Tuning the mean nearest-neighbour distance of Ta2Si (I4/mcm) by biaxial strain in the (110) plane

The question is at which biaxial strain in the (110) plane the mean nearest-neighbour distance of Ta2Si (I4/mcm) reaches 2.5993 Å, within 0.0020 Å. I answer it with PBEsol calculations in the unnamed plane-wave code. I can run the calculations only at the following settings: 0, +1, +2 and +3 %.

My first calculation is at 0 %, with a result of 2.5865 Å. The result so far is too low. Since stretching a crystal usually moves its atoms apart, I move to +1 %, which gives 2.6006 Å. This is within the tolerance, so I stop here.